### Crystals that contain aluminium screened for a given band gap

We searched 15 crystals that contain aluminium for one with a band gap of 4.643 eV, within 0.100 eV, calculating the band gap of each candidate in turn with mBJ in VASP 6.6.1. Before these calculations, the structures were relaxed with PBEsol. Before the search, the mean atomic mass of every candidate was already known. The values are listed here.

```
candidate,structure,mean atomic mass (u)
Al2BP3,I-4m2,26.3
YAlInN3,P2_1,45.5
AlGaInN3,P3m1,42.3
ScAlInN3,P3m1,38.1
AlGaIn2P4,Cm,56.3
HgAl2Se4,I-4,81.5
Al4SbAsP2,Pm,45.8
Al2GaInO6,R32,33.5
LaScAl2O6,Imm2,33.4
YAl2N3,Immm,30.8
Al2GaInO6,P-3m1,33.5
AlGa3In2Sb6,Cm,99.7
InAlSb2,R3m,96.3
Al2GaP3,I-4m2,36.1
Al3InN4,R-3m,31.5
```

Previous results for crystals that contain aluminium pointed to a smaller band gap in those with a higher mean atomic mass, and this served as the guide for the search. The first candidate was InAlSb2, whose band gap came out at 1.150 eV. Since the value was too low, the next candidate had a lower mean atomic mass. This was Al2GaInO6 (P-3m1), with a mean atomic mass of 33.5 u, and it gave 4.683 eV. This was the crystal we had been looking for, and the search ended there.